**Determination of the biaxial strain in the (001) plane at which W2MoSe3S3 (Cm) attains a specified band gap**

Calculations with GLLB-SC, carried out in GPAW, were used to determine the biaxial strain in the (001) plane at which the band gap of W2MoSe3S3 (Cm) equals 1.34 eV within 0.01 eV. All calculations start from structures previously relaxed with PBE+D3(BJ). Calculations are available only at the following settings: -1.5, -0.75, 0 and +1.5 %.

Starting at −0.75 %, the value obtained is 1.30 eV.

Being too low, the result calls for a second run. With no direction known from one run, −1.5 % is chosen, giving 1.34 eV.

The result is close enough to 1.34 eV, so no further runs are needed. The search took two runs.